**The pressure that gives CoNi4Cu5 (P-6m2) a chosen density**

For CoNi4Cu5 (P-6m2), the density depends on pressure. The aim is a value of 9.526 g/cm³, within 0.050 g/cm³. The calculations are done with PBEsol in VASP. The settings at which a calculation may be performed are restricted to 0, 5, 10 and 20 GPa.

At 0 GPa, the first run yields 9.384 g/cm³. So far the result was too low. It is known that pressure raises the density. That pointed to 10 GPa as the next setting. The run gave 9.825 g/cm³.

The last two runs give a straight line. That line hits the target at roughly 3.2 GPa. So the next run is at 5 GPa. It yields 9.614 g/cm³. No setting meets the target of 9.526 g/cm³. The target lies between the results for 0 GPa and 5 GPa. These two settings are neighbours. Neither result is within the tolerance. The closest is 5 GPa, at 9.614 g/cm³. A straight line between the two results reaches 9.526 g/cm³ at about 3.1 GPa.

The next table gathers the runs. Each row is one run, in the order it was made.

| pressure (GPa) | density (g/cm³) |
|---|---|
| 0 | 9.384 |
| 10 | 9.825 |
| 5 | 9.614 |